For Ga2In6Te7S (Amm2), I look for the pressure at which the lattice parameter a comes to 6.8539 Å, within 0.0070 Å, using PBE in Quantum ESPRESSO. Keep in mind that the setup allows 0, 1, 2 and 3 GPa and nothing else.

Starting at 0 GPa, I get a value of 6.9600 Å. So far the value comes out too high. I choose 2 GPa next because pressure usually shortens the lattice parameters, and it gives 6.8512 Å. It falls within the tolerance, which ends the search after two runs.